The task is to find, among 11 crystals that contain boron, a crystal whose volume per atom is 11.1 Å³ within 0.6 Å³. Each candidate is calculated in turn with PBE, using VASP 6.6.1. The following table gives the known mean atomic mass for every candidate.

```
candidate  structure  mean atomic mass (u)
B2N3O          P-4m2                  13.3
BO             P2_13                  13.4
Si3BTe2         P4mm                  58.4
B2I3            R-3c                  80.5
B3As2           P4mm                  36.5
Si4B           P-62m                  24.6
Sr2B3           Cmmm                  41.5
Ru3B2       P6_3/mmc                  65.0
Ag2B3          P-3m1                  49.6
Zr2TiB2       I4/mmm                  50.4
BBi         wurtzite                 109.9
```

Earlier results hold a useful trend for crystals that contain boron. Their volumes per atom mostly rise with their mean atomic masses, so a higher mean atomic mass points to a larger volume per atom, and this guides the choice.

Starting with BBi, the volume per atom comes out as 21.0 Å³. Too high, so we move to a lower mean atomic mass. For Ru3B2, with 65.0 u, the result is 10.9 Å³. Its value matches the target of 11.1 Å³ within the tolerance, so this is the crystal we were looking for.